For CdTe5 (Pmna), the aim is a mean nearest-neighbour distance of 3.0128 Å, within 0.0004 Å. The strain along [010] under uniaxial stress is varied, and each setting is calculated with PBE+D3(BJ) in the unnamed code. The accessible settings are limited to -0.5, 0, +0.5 and +1 %.

Starting at 0 %, the calculation returns 3.0091 Å. Because stretching a crystal usually moves its atoms apart, the search can respond to a value that is too low in a definite way. It continues with +1 %. That run gives 3.0144 Å. A straight line through the last two runs reaches the target at about +0.70 %. The nearest available setting is +0.5 %, which gives 3.0127 Å. The target of 3.0128 Å is thus met within the tolerance. The search ends after three runs.